Finding the biaxial strain in the (0001) plane that gives YAlN2 (P3m1) its target strain normal to the plane

At which biaxial strain in the (0001) plane does the strain normal to the plane of YAlN2 (P3m1) hit 1.968 %, within 0.200 %? We find out by running PBEsol calculations in Quantum ESPRESSO 7.5. We can run the calculations at -2, -1, +1 and +2 % and at no other settings.

First up is +1 %, giving -1.143 %. So far the result is too low. We know that a crystal that is stretched in a plane usually gets thinner across it, so that points to -2 % as the next setting. It gives 2.061 %.

That is inside the tolerance, so the search stops here after two runs. An interpolation between the runs gives about -1.91 % as the setting for exactly 1.968 %.